We searched 11 crystals of space group R-3m for one with a maximum zone-centre phonon frequency without LO shift of 1884.8 cm⁻¹, to within 20.0 cm⁻¹. Candidates were calculated one after the other with PBEsol in GPAW. The following table lists the mean nearest-neighbour distance of each candidate, taken from earlier calculations.

```
candidate  mean nearest-neighbour distance (Å)
KNaF2                                    2.439
RbBiSe2                                  3.065
YHfC2                                    2.365
LaAgO2                                   2.117
RbLuO2                                   2.322
SnCN2                                    1.564
In2SbP                                   2.804
NaIF2                                    2.116
ZrAlC2                                   2.229
RbNaF2                                   2.498
Tl2BrCl                                  3.190
```

For crystals of space group R-3m, earlier results indicate that the maximum zone-centre phonon frequency without LO shift is mostly lower where the mean nearest-neighbour distance is larger. The choice of candidates follows this trend. The search begins with RbLuO2. Its maximum zone-centre phonon frequency without LO shift is 514.1 cm⁻¹. This is below the target, so we turned to NaIF2, whose mean nearest-neighbour distance of 2.116 Å is smaller. Its result is 481.8 cm⁻¹. The result for NaIF2 moved away from the target, against the rule of thumb, so the mean nearest-neighbour distance is not all that matters here. The search continues nonetheless. Since the result is too low, we moved to a smaller mean nearest-neighbour distance and calculated SnCN2 (1.564 Å), obtaining 1881.1 cm⁻¹. This crystal satisfies the target of 1884.8 cm⁻¹, which ends the search.